Crystals that contain iron screened for a prescribed maximum atomic spin moment

The aim is to identify which of 12 crystals that contain iron has a maximum atomic spin moment of 2.13 μB within 0.10 μB. Candidates are calculated one after another with PBE in GPAW. The crystal structures used here had been relaxed beforehand with rev-vdW-DF2.

Earlier calculations provide the density of states near the Fermi level for each candidate. These values are collected below.

<table>
<tr><th>candidate</th><th>DOS within 0.2 eV of the Fermi level (states/eV per atom)</th></tr>
<tr><td>FeNiSe2 (P-4m2)</td><td>0.82</td></tr>
<tr><td>NbFeSe2S2 (P2/m)</td><td>0.46</td></tr>
<tr><td>FeCuTeO (P4/nmm)</td><td>0.89</td></tr>
<tr><td>Fe2PCl (P4mm)</td><td>0.63</td></tr>
<tr><td>NbFeTe2Se2 (P2/m)</td><td>0.67</td></tr>
<tr><td>TaFeSe4 (P-6m2)</td><td>0.68</td></tr>
<tr><td>FeCuSO (P4/nmm)</td><td>1.02</td></tr>
<tr><td>FeSbSe4 (P-6m2)</td><td>0.57</td></tr>
<tr><td>FeCl2 (CdI2 type)</td><td>0.85</td></tr>
<tr><td>NbFeTe4 (P2/m)</td><td>0.53</td></tr>
<tr><td>FeCl2 (R-3m)</td><td>0.75</td></tr>
<tr><td>ZnFeSe2 (P-4m2)</td><td>0.79</td></tr>
</table>

Candidates are selected using a trend found in earlier results for crystals that contain iron: those with a higher density of states near the Fermi level mostly have a larger maximum atomic spin moment.

The first candidate is NbFeTe4, for which a maximum atomic spin moment of 0.95 μB is obtained.

A higher density of states near the Fermi level is sought in the next candidate because the last result lies below the target. This leads to FeCl2 (R-3m), with 0.75 states/eV per atom, which gives 3.43 μB.

From the last two results, a linear estimate points to a density of states near the Fermi level of roughly 0.63 states/eV per atom. Among those left, Fe2PCl is closest with 0.63 states/eV per atom. It returns 2.07 μB.

This is within the tolerance around the target of 2.13 μB, so this crystal is the one sought. The search is ended after three runs.